Which of 10 crystals that contain oxygen has a mean nearest-neighbour distance of 1.9080 Å, to within 0.0200 Å? To find out, the mean nearest-neighbour distance is calculated for one candidate at a time with LDA in GPAW.

For every candidate, the mean atomic mass is known in advance:

```
candidate           mean atomic mass (u)
BeO (P4_2/mnm)                      12.5
In2SiGeO7 (Cm)                      40.2
SrLaTiAlO6 (F-43m)                  39.7
SnPbO3 (P4mm)                       74.8
ZrTiPb2O6 (I4mm)                    64.9
Na2Ta2S5O (I4/mmm)                  58.4
LuMgScO4 (I4mm)                     44.0
SiO2 (I-42d)                        20.0
TiSO (P2_13)                        32.0
ScNbO4 (P2/c)                       33.6
```

Among crystals that contain oxygen, a higher mean atomic mass has usually gone hand in hand with a larger mean nearest-neighbour distance. That pattern steers the search. The search opens with BeO, and the result is 1.6100 Å. Since the value is below the target, a crystal with a higher mean atomic mass comes next. ScNbO4, whose mean atomic mass is 33.6 u, yields 1.9120 Å. This is the crystal being sought, so the search ends here.